We searched among 9 crystals with the zinc-blende structure for one with a maximum zone-centre phonon frequency without LO shift of 551.60 cm⁻¹, within 20.00 cm⁻¹, calculating the maximum zone-centre phonon frequency without LO shift of one candidate at a time with PET-OMat-S in UPET 0.3.1. From earlier calculations, the bulk modulus was available for all candidates, as shown here.

| candidate | bulk modulus (GPa) |
|---|---|
| HgS | 47.0 |
| SiPb | 40.0 |
| ZnS | 69.5 |
| CdS | 53.5 |
| AlAs | 66.9 |
| InP | 58.1 |
| FeN | 254.1 |
| HfC | 153.6 |
| InSb | 37.5 |

For crystals with the zinc-blende structure, earlier results indicated that a higher bulk modulus mostly went with a higher maximum zone-centre phonon frequency without LO shift. We used this to choose among the candidates.

For the first candidate, ZnS, the calculation gave 259.55 cm⁻¹.

The last value fell short of the target, so HfC, with its higher bulk modulus of 153.6 GPa, was calculated next, giving 543.92 cm⁻¹.

With the value inside the tolerance around the target of 551.60 cm⁻¹, this crystal was the answer, found after two runs.